Finding the strain along [001] under uniaxial stress at which Y3AlGa3InN8 (Pm) reaches a target volume per atom

Here the task is to find which strain along [001] under uniaxial stress gives Y3AlGa3InN8 (Pm) a volume per atom of 14.579 Å³, within 0.007 Å³, and PBE calculations in VASP do the work. Keep in mind, though, that runs are possible at 0, +1, +2 and +3 % and nowhere in between.

We start at 0 %, which gives 14.528 Å³. The value so far is too low, and since stretching a crystal usually gives it more volume, the next setting to try is +2 %, which gives 14.600 Å³. A straight line through the last two runs reaches the target at about +1.4 %. The nearest setting we can use is +1 %, and it gives 14.563 Å³. So +1 % and +2 % sit next to each other in the list of settings, and the target, 14.579 Å³, falls between their results, yet neither is close enough. The best we can do is +1 %, which gives 14.563 Å³. Drawing a straight line between the two results, the target would be reached at about +1.4 %.